The task is to find, among 10 crystals that contain mercury, a crystal whose minimum direct gap is 0.41 eV. A deviation of 0.03 eV is allowed. The calculations use PBE in GPAW 26.7.0 with local orbitals, one crystal after another.

The table lists the known mean atomic mass of each candidate.

<table>
<tr><th>candidate</th><th>mean atomic mass (u)</th></tr>
<tr><td>HgCdTe2 (P1)</td><td>142.1</td></tr>
<tr><td>MgHg3Ge2Se8 (C2)</td><td>100.2</td></tr>
<tr><td>BeCdHgTe3 (P3m1)</td><td>117.5</td></tr>
<tr><td>InHgAsS3 (Cc)</td><td>81.1</td></tr>
<tr><td>Mg2Hg3Te4S (Cm)</td><td>119.3</td></tr>
<tr><td>CdHgS2 (C2)</td><td>94.3</td></tr>
<tr><td>Hg2Pb2Te3Se (Cm)</td><td>159.7</td></tr>
<tr><td>MgTi2Hg3Se8 (C2)</td><td>96.7</td></tr>
<tr><td>HgCdSe2 (C2)</td><td>117.7</td></tr>
<tr><td>AgHgAsS3 (Cc)</td><td>79.9</td></tr>
</table>

What do earlier results tell us? For crystals that contain mercury, the minimum direct gap is mostly smaller when the mean atomic mass is higher. We pick candidates with this in mind. First we calculate InHgAsS3. This gives 0.97 eV. Too high. We move to a higher mean atomic mass and choose Mg2Hg3Te4S (119.3 u). This gives 0.20 eV. Draw a straight line through the last two points. It meets the target near a mean atomic mass of 108.9 u. The closest remaining candidate is BeCdHgTe3 (117.5 u). The result is 0.34 eV. The value is below the target. The next candidate should have a lower mean atomic mass. We take MgHg3Ge2Se8, whose mean atomic mass is 100.2 u. The result is 0.54 eV. Summary of the search. Lower bound on the mean atomic mass: 100.2 u. Upper bound: 117.5 u. Both bounds follow from the results so far and the search rule. Untried candidates in this range: none. Closest result: BeCdHgTe3, with 0.34 eV.